**Finding the biaxial strain in the (111) plane that gives Si (diamond) its desired volume per atom**

At which biaxial strain in the (111) plane does the volume per atom of Si (diamond) reach 19.39 Å³, within 0.06 Å³? Calculations with PBEsol in ABINIT are used to answer this question. Calculations are available only at the following settings: -2, -1, 0, +1 and +2 %.

The search begins at 0 %, where the result is 20.03 Å³. It is well established that stretching a crystal usually gives it more volume. As the current result was too high, the setting -2 % was the sensible next choice, and it returned 19.42 Å³. That is close enough to the target of 19.39 Å³, so the search stops after two runs.